**Search of crystals of space group Pm that contain silicon for a given net spin moment per atom**

The 9 crystals of space group Pm that contain silicon are searched for a net spin moment per atom of 0.04 μB, within 0.01 μB, by calculating one candidate at a time with PBE in GPAW.

Earlier calculations give the following values of density of states near the Fermi level for the candidates:

| candidate | DOS within 0.2 eV of the Fermi level (states/eV per atom) |
|---|---|
| CoPd5SiGe2 | 0.524 |
| Co2Ni2PtSi3 | 0.682 |
| CoNiRu2Si4 | 0.307 |
| Co3IrSi4 | 0.402 |
| CoRu3Si4 | 0.625 |
| VCoPt2Si4 | 0.556 |
| Hf3MoSi4 | 0.481 |
| HfV2WSi4 | 0.721 |
| V2NiPt3Si2 | 0.782 |

For crystals of space group Pm that contain silicon, earlier results link a higher density of states near the Fermi level mostly to a larger net spin moment per atom. The search uses this to choose candidates.

First candidate: CoRu3Si4, giving 0.07 μB.

The result is too high, so VCoPt2Si4 follows, with a lower density of states near the Fermi level of 0.556 states/eV per atom. It yields 0.17 μB.

The result for VCoPt2Si4 goes the wrong way, showing that density of states near the Fermi level is not all that counts. The search continues. Since the value is too high, the search moves to a lower density of states near the Fermi level: CoNiRu2Si4 (0.307 states/eV per atom), giving 0.04 μB.

With the result inside the tolerance of the target, this crystal is the one sought. The search took three runs.